Among 12 crystals of space group Pmn2_1, a crystal with a formation energy of -0.7647 eV/atom within 0.0200 eV/atom is sought. The candidates are calculated one after another with PBE+D3(BJ) in VASP.

Values of the mean nearest-neighbour distance are available from earlier calculations for all candidates and are collected in the table below.

```
candidate  mean nearest-neighbour distance (Å)
Mo2Se3S                                  2.463
WMoTe2Se2                                2.614
Bi2S2BrCl                                2.747
InAuAsCl                                 2.506
BiSbS2I2                                 2.772
Sn2SeS3                                  2.607
Mo2TeS3                                  2.450
Mo2TeSe3                                 2.560
Sb2TeSI2                                 2.819
W2SeS3                                   2.428
W2TeS3                                   2.458
V2TeSe3                                  2.507
```

Earlier results indicate that, within crystals of space group Pmn2_1, the formation energy mostly rises with the mean nearest-neighbour distance: those with a larger mean nearest-neighbour distance have a higher formation energy. The search was directed on this basis.

Calculation of BiSbS2I2 as the first candidate yields -0.5912 eV/atom. The result lies above the target. Accordingly, WMoTe2Se2, whose mean nearest-neighbour distance of 2.614 Å is smaller, is calculated next and gives -0.3295 eV/atom. The rule of thumb is not borne out by WMoTe2Se2, whose result lies further from the target. Factors other than the mean nearest-neighbour distance are evidently involved, and further candidates are calculated. To lower the result, a crystal with a smaller mean nearest-neighbour distance is selected: Mo2TeS3 (2.450 Å). Its calculation yields -0.8066 eV/atom. From a straight line through the last two points, the target is expected near a mean nearest-neighbour distance of 2.464 Å. Among those remaining, Mo2Se3S (2.463 Å) is nearest, and its calculation gives -0.7588 eV/atom. The target of -0.7647 eV/atom is reached within the tolerance, and the search was completed after four runs with this crystal.